### Search among crystals of three elements for a target minimum direct gap

A crystal with a minimum direct gap of 1.5 eV, within 0.1 eV, is sought among 13 crystals of three elements. One candidate at a time is calculated with PBEsol in VASP.

Previous calculations give the formation energy of all candidates. They are shown in the following table.

```
candidate,formation energy (eV/atom)
NaH2N (I-4),-0.41
Cs3Sb2Cl9 (P321),-1.48
ZnBeTe2 (P3m1),-0.34
LuGaO3 (Pnma),-2.80
Ga5BP6 (Cm),-0.34
Zr2CN4 (P-3m1),-1.22
AlInO3 (Cm),-2.25
CdHg2Te3 (C2),-0.17
HfGeO4 (F-43m),-2.52
Ba3B2P4 (P2_12_12_1),-0.66
Mg7ZnO8 (Cmmm),-2.65
Mg3NCl3 (Pm-3m),-1.27
KBiF4 (R-3m),-2.60
```

For crystals of three elements, earlier results link the formation energy to the minimum direct gap. Those with a higher formation energy mostly have a smaller minimum direct gap. The search makes use of this trend. Starting with AlInO3, the result is 2.1 eV. Since the value is too high, Cs3Sb2Cl9 is taken next for its higher formation energy of -1.48 eV/atom. The result is 2.2 eV. Against expectation, the result for Cs3Sb2Cl9 is further from the target. The formation energy gives only a rough guide. Since the value is too high, Ba3B2P4 is taken next for its higher formation energy of -0.66 eV/atom. The result is 1.5 eV. The crystal therefore meets the target. No further candidates were examined.